**Which of the crystals of three elements has the desired minimum direct gap?**

The task is to find, among 10 crystals of three elements, a crystal with a minimum direct gap of 3.6 eV, give or take 0.1 eV. Calculations with PBE, carried out in SIESTA, are made for one candidate after another. The formation energy of every candidate is already known from earlier calculations, as the following table shows.

| candidate | structure | formation energy (eV/atom) |
|---|---|---|
| BaZrO3 | cubic perovskite | -3.490 |
| WSnO5 | I4mm | -1.615 |
| GaCuS2 | I-42d | -0.573 |
| Ga4Te3S | Cmmm | -0.311 |
| Zn3CdO4 | Amm2 | -1.307 |
| Si3GeO8 | Immm | -2.289 |
| Cs6InAs3 | P2_1/m | -0.587 |
| YAlO3 | Cm | -3.121 |
| Mg2Cd3O5 | C2/m | -1.722 |
| Zn3HgS4 | P3m1 | -0.773 |

Since earlier results for crystals of three elements show that a higher formation energy mostly goes with a smaller minimum direct gap, the formation energy of each candidate serves as a guide in choosing which one to try.

The first candidate is Si3GeO8, and its minimum direct gap comes out as 3.1 eV. Being below the target, the result points toward a lower formation energy, so we calculate YAlO3 (-3.121 eV/atom) and find 3.6 eV. With that, the search is over, since this crystal matches the target within the tolerance after two runs.